At what thickness of a film with (10-10) faces does MgTe (wurtzite) reach a minimum direct gap of 2.894 eV, to within 0.030 eV? To find out, we run PBEsol+D3 calculations in GPAW at several settings. The structures used here were relaxed beforehand with r2SCAN. The settings available for a run are 4, 7.9, 11.9 and 15.8 Å, and nothing in between.

To begin, we calculate at 11.9 Å. The result is 2.424 eV. We are below the target, but one run does not give us a slope. At 15.8 Å, the next run gives 2.389 eV.

That moved away from the target. We go the other way, to 7.9 Å, and get 2.502 eV. That moved in the right direction, though not far enough. The next run is at 4 Å, further on, and gives 2.911 eV. That is close enough to 2.894 eV, and the search ends after four runs.

For reference, here are all of the runs from this section in the order they were made.

```json
[
  {"thickness (Å)": 11.9, "minimum direct gap (eV)": 2.424},
  {"thickness (Å)": 15.8, "minimum direct gap (eV)": 2.389},
  {"thickness (Å)": 7.9, "minimum direct gap (eV)": 2.502},
  {"thickness (Å)": 4, "minimum direct gap (eV)": 2.911}
]
```